**Locating the share of Ag replaced by Co at which Ag (fcc) attains a given net spin moment per atom**

The aim of this series is to determine at which share of Ag replaced by Co the net spin moment per atom of Ag (fcc) reaches 1.6 μB, within 0.1 μB. Calculations with PBE in FLEUR MaX-R8.1 are used to answer this. It should be noted that results can be obtained only at 25, 50, 75 and 100 %.

The initial run was made at 50 % and produced 0.9 μB. To determine the direction of change, given that the value is too low, a second run was made at 25 %. It produced 0.4 μB. A linear estimate from the last two results places the target at about 85 %. The run was made at 75 %, the closest setting available, and yielded 1.3 μB. On a straight-line estimate through the last two results, the target lies at about 92 %. The next run was therefore made at 100 %, the nearest possible setting, and gave 1.6 μB. The tolerance is met, and the search is accordingly closed.